Finding the biaxial strain in the (010) plane at which Mg7ZnO8 (P2/m) attains a chosen minimum direct gap

This section concerns the biaxial strain in the (010) plane needed for the minimum direct gap of Mg7ZnO8 (P2/m) to reach 3.669 eV, within a tolerance of 0.030 eV. I ran PBE calculations in VASP 6.6.1 at successive settings. Calculations can be carried out only at the following settings: -3, -1.5, 0, +1.5 and +3 %.

My first run used +1.5 % and gave a value of 3.436 eV. The result is too low, but one point cannot show the direction of change, so I added a run at 0 %. This gave 3.614 eV. The last step moved in the right direction but not far enough, so I went on to -3 %, which gave 3.886 eV. Since the results at -3 % and 0 % bracket the target, I chose -1.5 %, which lies between them. It gave 3.755 eV. For the adjacent settings -1.5 % and 0 %, the results enclose 3.669 eV but remain outside the tolerance. I found the closest agreement for 0 %, with 3.614 eV. Linear interpolation between -1.5 % and 0 % suggests that the target corresponds to about -0.6 %.